## B2SbAs (P3m1): finding the right biaxial strain in the (0001) plane for a target minimum direct gap

Take B2SbAs (P3m1). Which biaxial strain in the (0001) plane gives it a minimum direct gap of 1.862 eV, to within 0.030 eV? We'll find out by running HSE06@PBE in GPAW. Before these runs, the structures had already been relaxed, using PBE. We can't pick any setting we like. We can run at -2.4, -1.6, -0.8 and 0 %, and only there.

The first run is at -1.6 %, and it gives 2.038 eV.

That's too high. One run doesn't tell us which way to go. So we try 0 % next. It gives 1.686 eV.

Draw a straight line through the last two runs. It hits the target at about -0.80 %. The nearest setting we can use is -0.8 %. There we get 1.861 eV.

That is inside the tolerance. We end the search after three runs.